Tuning the density of SrTe (rock salt) by biaxial strain in the (111) plane

Calculations with PBEsol in Quantum ESPRESSO 7.5 determine the biaxial strain in the (111) plane at which the density of SrTe (rock salt) comes to 4.895 g/cm³, within 0.009 g/cm³. The available settings are limited to 0, +1.2, +2.4 and +3.6 %.

The run at 0 % comes first and gives 4.958 g/cm³. So far the value was too high. The next setting, +2.4 %, lies on the side indicated by the fact that stretching a crystal usually lowers its density. Its result was 4.838 g/cm³. A linear estimate points to roughly +1.3 %, so the next run is at the nearest setting, +1.2 %. It gives 4.896 g/cm³. This lies within the tolerance of the target, so the search ends.